### GaAlN2 (Cm): adjusting biaxial strain in the (001) plane to reach a wanted mean nearest-neighbour distance

We want to find the biaxial strain in the (001) plane at which GaAlN2 (Cm) has a mean nearest-neighbour distance of 1.9174 Å, within 0.0020 Å. The runs are done with PBE, using VASP 6.6.1. It is worth stating the constraint explicitly: the only settings available for runs are -1.2, 0, +1.2 and +2.4 %.

We begin at 0 % and obtain 1.9219 Å. The value so far is too high. Since stretching a crystal usually moves its atoms apart, the next setting should lie on the side this indicates, and so we take -1.2 %, which gives 1.9135 Å. So the search stops short. The results for -1.2 % and 0 %, which are adjacent settings, bracket the target of 1.9174 Å, but neither is close enough. Of the two, -1.2 % comes nearer, at 1.9135 Å. Drawing a straight line between them, the target would be reached at about -0.6 %.